A search among crystals that contain oxygen for a given minimum direct gap

Calculations with HSE06@PBE in GPAW are made one candidate at a time to find which of 9 crystals that contain oxygen has a minimum direct gap of 3.00 eV, within 0.09 eV. Structural relaxation preceded these calculations and was carried out with PBEsol. The table below gives the known mean atomic mass of each candidate.

```
candidate,mean atomic mass (u)
ZrHfSn2O6 (Fm-3m),60.3
CsCdAs3O6 (R3),51.5
SrSnCO (P3m1),58.6
KHgAs3O6 (R3),50.9
MgZnO2 (R-3m),30.4
ZnGeO3 (R-3),37.2
BaSnO2 (P2_1/c),72.0
BaTaSbO6 (P312),59.6
Rb2PbO3 (Cmcm),71.0
```

Earlier results for crystals that contain oxygen show that a higher mean atomic mass mostly comes with a smaller minimum direct gap. This trend guides the choice of candidates.

The search starts with SrSnCO, which gives 1.37 eV.

Since the value falls short of the target, a crystal with a lower mean atomic mass is chosen next. This is ZnGeO3, at 37.2 u, which gives 4.48 eV.

Linear estimation from the last two results places the target near a mean atomic mass of 47.4 u. The closest remaining candidate is KHgAs3O6, at 50.9 u, which gives 3.00 eV.

The result agrees with the target of 3.00 eV within the tolerance. The search ends with this crystal.